### Finding a crystal with a chosen maximum gap near the Fermi level among point defects in crystals that contain sulfur

The question is which of 8 point defects in crystals that contain sulfur has a maximum gap near the Fermi level of 0.53 eV, within 0.04 eV. I calculate the maximum gap near the Fermi level for one candidate at a time with PBE+D3(BJ) in CP2K.

From earlier calculations I already have the distance to the site's neighbours for every candidate:

```
candidate   crystal structure                      defect  mean distance to neighbours (Å)
CaLi2GeSO3                 Cm  Sb-doped, cell of 32 atoms                            2.009
In2SeS                  P-6m2                    6.25% Cd                            2.622
BiSb3Te5S                 R3m  As-doped, cell of 40 atoms                            2.794
Zn4Se3S                    Cm                    16.7% As                            2.418
Sn3SeS5                  P3m1  Cl-doped, cell of 36 atoms                            2.785
Zn5CdS6                   R3m                      20% Al                            2.325
Zn6SeS5                  P3m1  Ga-doped, cell of 36 atoms                            2.469
SnS2                   P6_3mc                    6.25% Cl                            2.783
```

For point defects in crystals that contain sulfur, earlier results show the distance to the site's neighbours and the maximum gap near the Fermi level mostly moving in opposite directions: a larger distance to the site's neighbours, a smaller maximum gap near the Fermi level. I choose the candidates with this in mind. For the first candidate, As-doped BiSb3Te5S, the result is 0.25 eV. With the result below the target, I go to a smaller distance to the site's neighbours and calculate In2SeS with 6.25% Cd (2.622 Å). It gives 0.42 eV. Linear estimate from the last two results: the target at a distance to the site's neighbours near 2.511 Å. The closest remaining candidate is Ga-doped Zn6SeS5, with 2.469 Å, and it yields 1.19 eV. After three runs I end the search here. By the results so far and the rule I followed, the distance to the site's neighbours of the wanted crystal should lie between 2.469 Å and 2.622 Å. None of the remaining candidates has a value in that range. The nearest I came was 0.42 eV, for In2SeS with 6.25% Cd.